We look for the pressure at which Zn3HgS4 (Pm) has a band gap of 1.276 eV, within 0.009 eV. All runs use PBEsol in VASP. The available settings are limited to 0, 1.5, 3, 4.5 and 6 GPa.

Run 1 at 0 GPa gives 1.085 eV.

Since the first run, at an extreme setting, came out too low, settings on only one side are left. Next: 3 GPa, giving 1.186 eV.

By a straight line through the last two points, the target lies near 5.7 GPa. At 6 GPa, the closest available, the result is 1.271 eV.

The result meets the target of 1.276 eV within tolerance, and the search is complete.